To find the biaxial strain in the (100) plane at which the volume per atom of Al4CuRu (Cmmm) comes to 13.746 Å³, give or take 0.010 Å³, I did a series of PBEsol runs in VASP. The only settings available for runs are -1.5, -1, -0.5 and 0 %.

The first run, at 0 %, gives 13.909 Å³. The result so far is too high. Since stretching a crystal usually gives it more volume, I moved to -1 %, which gives 13.745 Å³. This lies within the tolerance, which ends the search after two runs. If I interpolate between runs, the setting for exactly 13.746 Å³ is about -0.994 %.